# Looking through crystals of the Cu3Au type for a given entropy at 298 K

Among 15 crystals of the Cu3Au type, I searched for one with an entropy at 298 K of 44 J/(K·mol of atoms), to within 1 J/(K·mol of atoms), calculating candidates one by one with PET-OMAD-S in UPET 0.3.1.

The candidates and their mean atomic masses, which are already known:

```
candidate  mean atomic mass (u)
AgIr3                     171.1
SnPb3                     185.1
HfRh3                     121.8
IrRu3                     123.9
LuPd3                     123.6
CuIr3                     160.1
TiRh3                      89.1
AgRh3                     104.2
ZrRh3                     100.0
ZrAl3                      43.0
Ag3Au                     130.1
Pt3Sn                     176.0
PdPt3                     172.9
PdIr3                     170.8
Cu3Sn                      77.3
```

In earlier results for crystals of the Cu3Au type, the mean atomic mass and the entropy at 298 K mostly rise together, with a higher mean atomic mass usually meaning a higher entropy at 298 K. This guides my choice. The first candidate is Cu3Sn, and its entropy at 298 K comes out as 40 J/(K·mol of atoms). To bring the value up I go to a higher mean atomic mass: ZrRh3 at 100.0 u gives 33 J/(K·mol of atoms). Against the rule of thumb, ZrRh3 takes the value further from the target. So the mean atomic mass is not the only factor, and the search continues. To bring the value up I go to a higher mean atomic mass: CuIr3 at 160.1 u gives 38 J/(K·mol of atoms). The result is too low. Next is SnPb3, whose mean atomic mass is higher at 185.1 u, and it gives 62 J/(K·mol of atoms). The last two results define a straight line that reaches the target at a mean atomic mass of about 166.3 u. Of the candidates not yet calculated, PdIr3 (170.8 u) is closest, and its result is 36 J/(K·mol of atoms). Going by a straight line through the last two results, the target lies near a mean atomic mass of 175.2 u. The closest remaining candidate is Pt3Sn, at 176.0 u, which gives 43 J/(K·mol of atoms). This is the crystal I was looking for.